The goal is the pressure at which HgTe (zinc blende) has a Poisson's ratio of 0.451, to within 0.005. Each run uses PBEsol in Quantum ESPRESSO. The available settings are 0, 2, 4 and 8 GPa. No others can be computed.

Start at 2 GPa. This gives 0.386. The value is too low. One run cannot tell the direction. We try 4 GPa next and get 0.412. A straight line through the last two results points to 7.0 GPa. The nearest setting we can use is 8 GPa. It gives 0.449. This is within the tolerance. The search ends.

The following table gathers the runs above in the order made.

```
pressure (GPa)  Poisson's ratio
2                         0.386
4                         0.412
8                         0.449
```